Strain along [1-100] under uniaxial stress as a control on the volume per atom of Pb2SeS (R-3m)

The aim is to find the strain along [1-100] under uniaxial stress at which Pb2SeS (R-3m) attains a volume per atom of 28.430 Å³, to within 0.008 Å³. Calculations with PBE in VASP provide the answer. Only the settings -1.5, -1, -0.5 and 0 % enter the calculations, so the answer must come from among them.

Starting at -0.5 %, we find 28.482 Å³. The current result is too high, and stretching a crystal usually gives it more volume. The next run therefore uses -1.5 % and yields 28.372 Å³. From the last two runs, a linear estimate gives about -0.97 %. The nearest setting we can use is -1 %, which yields 28.427 Å³. This is within the tolerance of the target value, so the search ends.